This page records a search among 11 crystals that contain hafnium for an elastic constant C11 of 383.35 GPa (tolerance 10.00 GPa). Each candidate was calculated individually with SevenNet-l3i5+D3(BJ) as implemented in SevenNet 0.13.0. The following table lists the formation energy of each candidate, taken from earlier calculations.

```
candidate           formation energy (eV/atom)
HfGe5N8 (I-4)                           −0.335
HfSnSe3S (P3m1)                         −0.939
Ba2HfTiSe6 (Fm-3m)                      −1.534
ZrHfGe2O8 (I-4)                         −2.636
HfO2 (P4_2/nmc)                         −3.580
ZrHfSiGeO8 (I-4)                        −2.892
Hf2SiGeO8 (I-4m2)                       −2.959
BaCaHf2O6 (P4/mmm)                      −3.408
Sr2HfTiO6 (P4mm)                        −3.337
Zr3Hf2O10 (R-3m)                        −3.434
HfSiC2 (R3m)                            −0.066
```

Among crystals that contain hafnium, a higher formation energy has in earlier results mostly gone together with a lower elastic constant C11, and the search makes use of this. For HfGe5N8, the first candidate, the calculated elastic constant C11 is 153.32 GPa. As the result falls short of the target, the search moves to a lower formation energy. The next candidate, Hf2SiGeO8 (−2.959 eV/atom), yields 398.84 GPa. Linear estimate from the last two results: a formation energy of about −2.793 eV/atom. The closest remaining candidate is ZrHfSiGeO8, at −2.892 eV/atom. It gives 378.14 GPa. This is the crystal that was looked for, and the search concludes after three runs.